**Choice of biaxial strain in the (111) plane for a target in-plane stress in CaTi4Cu3O12 (Im-3)**

The question is which biaxial strain in the (111) plane gives CaTi4Cu3O12 (Im-3) an in-plane stress of 2.46 GPa, allowing a deviation of 0.50 GPa. I answer it with UPET 0.3.1, at the PET-OMat-S level. For this question I am restricted to runs at -1.5, -0.75, +0.75 and +1.5 %.

I start at +1.5 % and obtain 5.04 GPa.
The value so far is too high. Since more stretching needs more tensile stress, I move to -0.75 %, which gives -2.65 GPa.
The linear estimate through the last two points is +0.75 %. Taking the nearest available setting, +0.75 %, I obtain 2.59 GPa.
With this value inside the tolerance, the search is complete after three runs.